**Finding the strain along [1-100] under uniaxial stress that gives HfSiC2 (P3m1) the wanted lattice thermal conductivity at 300 K**

We want to find the strain along [1-100] under uniaxial stress at which HfSiC2 (P3m1) has a lattice thermal conductivity at 300 K of 41.10 W/(m K), give or take 0.30 W/(m K). To find it, we run PBEsol in VASP 6.6.1. The set of possible runs is limited to 0, +1, +2 and +3 %.

Our first setting is +2 %, and it gives 38.38 W/(m K).
That's too low, but one run doesn't tell us which way to go, so we try +3 % next. It gives 35.85 W/(m K).
A linear estimate from the last two points puts the target near +0.9 %. So we go to +1 %, the closest available setting, and get 40.49 W/(m K).
We moved in the right direction but fell short, so the next run is further on, at 0 %, giving 41.16 W/(m K).
Since this is within the tolerance of the target value, there is no need for another run.

For reference, here is every run in the order it was made.

| strain (%) | lattice thermal conductivity at 300 K (W/(m K)) |
|---|---|
| 2 | 38.38 |
| 3 | 35.85 |
| 1 | 40.49 |
| 0 | 41.16 |